## The strain along [010] under uniaxial stress that gives Pt4Si3Ge (Pm) a chosen transverse strain

Calculations with PBE, run in VASP, were used to find the strain along [010] under uniaxial stress that brings the transverse strain of Pt4Si3Ge (Pm) to -0.187 %, allowing a deviation of 0.040 %. Calculations for this entry are available only at -1, -0.5, +0.5 and +1 %.

Starting at +1 %, the calculation gives -0.373 %. So far the result is too low. It is known that a crystal that is stretched in one direction usually shrinks across it, so -0.5 % is the natural next step, and it gives 0.195 %. A linear estimate from the last two results puts the target near +0.51 %, so the next run is at +0.5 %, the closest setting available, and gives -0.188 %. The result lies within the allowed deviation from the target, so the search ends after three runs.